Goal: find the share of Fe replaced by Mn at which the density of states near the Fermi level of Fe (bcc) reaches 2.0 states/eV per atom, within 0.1 states/eV per atom. Calculations with optB86b-vdW+SOC in VASP. These calculations start from structures relaxed with PBEsol. Runs are possible only at 0, 25, 50 and 100 %.

Starting at 50 %: 1.4 states/eV per atom. The value falls short of the target. A probe at 0 % returns 1.0 states/eV per atom. Direction reversed. Run at 100 % returns 2.0 states/eV per atom. Close enough to the target of 2.0 states/eV per atom. Search finished.